Screening of films that contain tin for a set ionisation energy

PBE calculations in Quantum ESPRESSO are run one candidate at a time to find which of 12 films that contain tin has an ionisation energy of 4.3 eV, within 0.1 eV. The table below lists the mean nearest-neighbour distance of each candidate, taken from earlier calculations.

| candidate | crystal structure | film | mean nearest-neighbour distance (Å) |
|---|---|---|---|
| SnSiO4(010) | Cmmm | 13.0 Å | 1.86 |
| SnS2(110) | Fd-3m | 7.9 Å | 2.54 |
| MgSnBi2(11-20) | R3m | 9.7 Å | 2.89 |
| ZnSnN2(11-20) | R3m | 6.8 Å | 2.00 |
| HfSnO4(100) | Cmmm | 6.8 Å | 2.01 |
| MgSnO3(0001) | R-3 | 4.8 Å | 1.95 |
| TiSnO4(100) | I-4m2 | 7.8 Å | 1.93 |
| SnS(010) | Pnma | 4.0 Å | 2.57 |
| Ge3SnPb2(100) | I-4m2 | 4.5 Å | 2.73 |
| BaSn2PbO6(100) | I-42m | 11.7 Å | 2.17 |
| BaAg2SnS4(001) | I222 | 4.2 Å | 2.52 |
| CaSnO3(001) | Pnma | 8.4 Å | 2.12 |

Earlier results for films that contain tin show that those with a larger mean nearest-neighbour distance mostly have a lower ionisation energy, and this guides the choice.

The search begins with MgSnO3(0001), which gives 5.6 eV.

Since the result is too high, BaAg2SnS4(001) is chosen for its larger mean nearest-neighbour distance (2.52 Å). It gives 5.7 eV.

BaAg2SnS4(001) moved the result away from the target. Mean nearest-neighbour distance is evidently not the only factor, and the search continues. MgSnBi2(11-20) follows, as its mean nearest-neighbour distance of 2.89 Å is larger and the last result was too high. The result is 4.4 eV.

Here the result falls within the tolerance, identifying this crystal as the one looked for.